**Searching over the strain along [001] under uniaxial stress for a target minimum direct gap in Y2ScIn3N6 (C2)**

Here the aim is to adjust the strain along [001] under uniaxial stress until the minimum direct gap of Y2ScIn3N6 (C2) comes within 0.006 eV of 1.762 eV. Each run is a calculation with r2SCAN in VASP. The available settings are limited to 0, +0.8, +1.6 and +2.4 %, and the answer must be sought among these.

At 0 %, the calculated value is 1.796 eV. Since the first run sat at the edge of the available settings and its value was too high, the remaining settings all lie on one side. Of these, +0.8 % is tried next and gives 1.764 eV. This is within the tolerance of the target, so the search ends here after two runs.